Exercise: screening sheets that contain gallium by band gap

Which of 10 sheets that contain gallium has a band gap of 1.725 eV, within 0.060 eV? The band gap is calculated with PBE in the unnamed plane-wave code, one candidate at a time. Earlier calculations give the mean nearest-neighbour distance of each candidate, listed in the table below.

```
candidate     mean nearest-neighbour distance (Å)
GaInTe2                                      2.72
GaGeSbTe4                                    2.89
Ga3InTe2SeS                                  2.53
Al4Ga2Se3S3                                  2.39
GaInSe3                                      2.52
Al3GaIn2Te6                                  2.66
GaSnBiSe4                                    2.82
Ga6Te3SeS2                                   2.51
Al4Ga2Te3Se3                                 2.54
AlGaTeSe                                     2.54
```

Since earlier results for sheets that contain gallium show the band gap mostly falling as the mean nearest-neighbour distance rises, we choose candidates with this in mind. The first candidate is GaInSe3, and its band gap comes out as 0.423 eV. We are below the target, so we move to Al4Ga2Se3S3, with a smaller mean nearest-neighbour distance of 2.39 Å. Its result is 2.129 eV. Since the value is too high, we look for a larger mean nearest-neighbour distance. Ga6Te3SeS2, at 2.51 Å, gives 1.025 eV. Let us take stock. The rule behind the search, applied to the results we have, says the wanted crystal should have a mean nearest-neighbour distance from 2.39 Å to 2.51 Å. Checking the untried candidates shows that none has a value there. The search therefore finishes without a match, and the closest result is still Al4Ga2Se3S3's, at 2.129 eV.